This section searches 11 crystals of space group R3m for one with a lattice thermal conductivity at 300 K of 26.18 W/(m K) to within 2.00 W/(m K), calculating the lattice thermal conductivity at 300 K of each candidate in turn with PBEsol in VASP. For each candidate, the Debye temperature from earlier calculations is as follows.

```
candidate	elastic Debye temperature (K)
Al3In2As2P3	355
Cd5TeSeS3	191
AlIn4Sb5	206
AlN	919
AlInP2	375
InAlSb2	231
MgZnO2	465
AlTlAsP	270
GeSe	287
YScAl2N4	798
AlIn4As5	255
```

Trend for crystals of space group R3m from earlier results: higher Debye temperature, mostly higher lattice thermal conductivity at 300 K. The search follows this trend. Run 1: AlIn4Sb5, lattice thermal conductivity at 300 K 9.25 W/(m K). The result is too low. AlTlAsP, with a higher Debye temperature of 270 K, follows and gives 16.00 W/(m K). A straight line through the previous two results gives a Debye temperature of about 367 K for the target. Next is AlInP2 (375 K), the nearest remaining, with 35.42 W/(m K). From the last two results, a linear estimate places the target at a Debye temperature of about 325 K. The candidate nearest to this is Al3In2As2P3, with a Debye temperature of 355 K. It gives 17.86 W/(m K). Search ended without a match. From the results obtained and the search rule, the wanted crystal should have a Debye temperature between 355 K and 375 K. No untried candidate falls in this interval. Closest result: Al3In2As2P3, with 17.86 W/(m K).